The effective hole mass of 13 crystals that contain nitrogen is calculated one by one with PBEsol in VASP 6.6.1 until one comes within 0.040 mₑ of 0.739 mₑ. Earlier calculations provide the minimum direct gap for every candidate, as listed in the table.

\begin{tabular}{lr}
\hline
candidate & minimum direct gap (eV) \\
\hline
ScAlN2 (P4/mmm) & 0.576 \\
ScAl3N4 (C2/m) & 2.771 \\
LaHfNO2 (I2\_12\_12\_1) & 2.633 \\
HfSiN2O (Cm) & 3.104 \\
CaCd2C3N6 (C2/m) & 2.784 \\
AlGaB4N6 (Pm) & 2.714 \\
Mg2SiSnN4 (I-4) & 2.415 \\
Ag5S4NCl2 (Amm2) & 0.824 \\
Al7GaN8 (Cmmm) & 3.758 \\
Ga3AlN4 (Pm) & 2.384 \\
Sc2AlGa3PN5 (P3) & 2.281 \\
AlGa7N8 (Cm) & 2.126 \\
Ga2InN3 (R3) & 0.820 \\
\hline
\end{tabular}

In earlier results for crystals that contain nitrogen, a larger effective hole mass is mostly found together with a larger minimum direct gap. This helps in picking the next candidate. ScAl3N4 is calculated first. Its effective hole mass is 0.494 mₑ. The result lies below the target. The next candidate therefore has a larger minimum direct gap: Al7GaN8, at 3.758 eV, which gives 0.725 mₑ. This crystal is the one that was looked for, and the search ends after two runs.